# The energy above the bulk of PtSeS (P3m1) as a function of number of layers

For PtSeS (P3m1), we want the number of layers at which its energy above the bulk equals 0.759 J/m² within 0.003 J/m². Runs with PBE+D3(BJ) in GPAW settle this. Only the settings 1, 2, 3 and 5 layers were available for the calculations.

The first run, at 5 layers, gives 0.765 J/m². Our first run used the outermost setting there is, and the value it gave is too high. That leaves just one side to explore, so we move on to 2 layers, which yields 0.724 J/m².

Between 2 layers and 5 layers the result crosses the target. At 3 layers, in that range, we get 0.757 J/m². With this result inside the tolerance, we can stop the search.